In this example we wanted to know at which pressure the lattice parameter a of TiC (rock salt) reached 4.249 Å, within 0.003 Å. We answered this with GFN1-xTB calculations in tblite. We could only run calculations at 0, 3, 6 and 12 GPa, so we limited the search to these settings.

The first run, at 0 GPa, gave 4.280 Å. At this point the value was too high. We knew that pressure usually shortens the lattice parameters, so we chose 3 GPa as the next setting, on the side that this pointed to. It gave 4.264 Å. From the last two points, a straight line gave about 5.8 GPa for the target. The nearest available setting was 6 GPa. It gave 4.249 Å. That was close enough, and the search ended here.

The following table summarizes each run described above, from the first to the last.

<table>
<tr><th>pressure (GPa)</th><th>a (Å)</th></tr>
<tr><td>0</td><td>4.280</td></tr>
<tr><td>3</td><td>4.264</td></tr>
<tr><td>6</td><td>4.249</td></tr>
</table>